We are looking for a crystal among 16 crystals of space group Cm whose bulk modulus is 138.81 GPa to within 5.00 GPa. The bulk modulus is calculated for one candidate after another, using PET-OMat-S in UPET 0.3.1. We begin with what earlier calculations tell us: the volume per atom of every candidate, shown in the table below.

| candidate | volume per atom (Å³) |
|---|---|
| Ta4WMoC2N4 | 10.819 |
| Ti2FeSeS3 | 15.955 |
| SiGe5C4 | 13.527 |
| GaIn7Sb7P | 34.239 |
| MgZnCd2Te4 | 34.133 |
| GeSn6C5 | 18.258 |
| VMoSiGe3 | 14.659 |
| Al5Ni2Cu3 | 13.485 |
| Cs3K9Zn2Se8 | 35.640 |
| Al5Cu4Ag | 14.763 |
| ZnBe2CdTeSe3 | 22.997 |
| NiPd2RuSi8 | 15.173 |
| Al3In2Sb3As2 | 29.530 |
| Mg3Cd3SeS5 | 25.207 |
| Al3InBi3As | 32.208 |
| Ga3In2SbAs4 | 27.264 |

For crystals of space group Cm, earlier results show that the volume per atom and the bulk modulus mostly move in opposite directions, so that a larger volume per atom goes with a lower bulk modulus. We used this trend to pick the next candidate.

Our first choice is Mg3Cd3SeS5, with a calculated bulk modulus of 51.90 GPa. That lies below the target, so we move to NiPd2RuSi8, which has a smaller volume per atom of 15.173 Å³. The calculation gives 136.72 GPa. This crystal is therefore the one we set out to find, with 138.81 GPa as the target, and no further candidates needed checking.